**Finding the biaxial strain in the (001) plane that gives CsPbCl3 (cubic perovskite) a target mean nearest-neighbour distance**

At which biaxial strain in the (001) plane does the mean nearest-neighbour distance of CsPbCl3 (cubic perovskite) reach 3.005 Å, within 0.004 Å? We answer this with PBEsol calculations in CP2K 2026.2. Keep in mind that runs are possible only at -3, -2, -1 and 0 %.

The starting run at -2 % comes out at 3.031 Å. At this point the value is too high. Recall that stretching a crystal usually moves its atoms apart. Following this, we move to -3 %, which gives 3.007 Å. With this, we are within the tolerance of the target, and no further runs are needed.